We have been determining, by calculation with LDA in CP2K, which pressure gives Ge7TeSe6 (C2/m) a lattice parameter a of 16.945 Å to within 0.020 Å. The calculations could only be carried out at 0, 1.5, 3 and 4.5 GPa, so the answer has to be read from these settings.

A first run at 0 GPa yielded 17.182 Å.
Since pressure usually shortens the lattice parameters, and the value found so far was too high, the search shifted to 3 GPa, where the result was 16.952 Å.
The result matches the target of 16.945 Å within the tolerance, and with two runs made the search was finished.